Finding the strain along [100] under uniaxial stress at which ZrIn2F6 (C2/m) has a desired minimum optical phonon frequency

Calculations with PBEsol in the unnamed plane-wave code were used to locate the strain along [100] under uniaxial stress at which the minimum optical phonon frequency of ZrIn2F6 (C2/m) came to 28.37 cm⁻¹, within 0.50 cm⁻¹. Only the settings -2, -1, 0, +1 and +2 % were available for the calculations.

At 0 %, the initial run resulted in 34.02 cm⁻¹. The value so far was too high, so a second calculation was performed at -1 % to determine the direction. This gave 31.99 cm⁻¹. A linear estimate from the last two runs placed the target near -2.8 %. The run at -2 %, the closest available setting, yielded 28.57 cm⁻¹. The result was accordingly accepted as matching the target of 28.37 cm⁻¹, and the search was stopped.